We are looking for a crystal among 16 crystals that contain magnesium whose effective hole mass is 1.26 mₑ, give or take 0.10 mₑ. Each candidate is calculated separately with LAK in VASP. The crystal structures had been relaxed with PBEsol before these calculations.

The table below lists the band gap of each candidate, taken from earlier calculations.

| candidate | band gap (eV) |
|---|---|
| RbYMg4As4 (P2/m) | 1.31 |
| MgV2O6 (C2/m) | 2.96 |
| Mg2GeSnO6 (R3) | 4.22 |
| MgPb4TeSe4 (R3m) | 0.97 |
| MgZnO2 (I-42d) | 2.76 |
| MgCrO4 (I4_1/amd) | 2.25 |
| MgScGaO4 (R3m) | 4.15 |
| Mg3HgTe3S (Pmm2) | 1.78 |
| Mg2SiSnN4 (Pc) | 3.20 |
| MgSc2O4 (I4/mmm) | 3.05 |
| RbLaMg4As4 (P2/m) | 1.48 |
| MgZn2S3 (Pmn2_1) | 3.54 |
| MgZn3Cd3Se7 (R3m) | 1.80 |
| MgZn2Te3 (Imm2) | 2.44 |
| Mg6SiGeSn (Imm2) | 0.48 |
| MgZn2O3 (Imm2) | 2.20 |

For crystals that contain magnesium, earlier results suggest that the band gap and the effective hole mass rise together: a larger band gap mostly means a larger effective hole mass. The choice of candidate follows this rule.

First we calculate MgV2O6 and get 3.29 mₑ.

We are above the target. The next crystal, MgPb4TeSe4, has a smaller band gap (0.97 eV) and gives 0.17 mₑ.

The last two results give a linear estimate of about 1.67 eV for the band gap. Of the crystals still left, Mg3HgTe3S is closest at 1.78 eV. Its result is 0.46 mₑ.

Since the result is too low, the next candidate should have a larger band gap. We take MgZnO2 (2.76 eV) and get 1.24 mₑ.

With this result, the crystal we were after has been found.